**Candidates from crystals of space group P3m1 for a given Debye temperature**

Question: which of 10 crystals of space group P3m1 has a Debye temperature of 319 K, within 7 K? The Debye temperature is calculated for one candidate at a time, with PBE in GPAW.

Listed here: volume per atom for every candidate, taken from earlier calculations.

```
candidate  volume per atom (Å³)
Si3Sn                      24.0
TaSiC2                     12.4
Al2InP3                    22.6
Zn2CdSe3                   25.5
HfMoC                      14.2
LaYO3                      15.2
Al2InAs3                   25.4
Cd2HgTe3                   36.1
Al2InSb3                   31.9
Zn5CdSeS5                  21.6
```

Guide for the choice: in earlier results for crystals of space group P3m1, a larger volume per atom mostly comes with a lower Debye temperature.

The first calculation, for Cd2HgTe3, gives 140 K. To bring the value up, Al2InP3 is chosen (volume per atom 22.6 Å³, smaller). Result: 417 K. The last two results, joined by a straight line, point to a volume per atom of about 27.4 Å³. Taking Zn2CdSe3, at 25.5 Å³, gives 232 K. A straight line through the last two results puts the target at a volume per atom of about 24.1 Å³. Nearest among those left is Si3Sn (24.0 Å³), which gives 403 K. Drawing a straight line through the two latest points gives a volume per atom of roughly 24.7 Å³. Al2InAs3, with 25.4 Å³, is nearest and yields 318 K. That matches. Search done after five runs.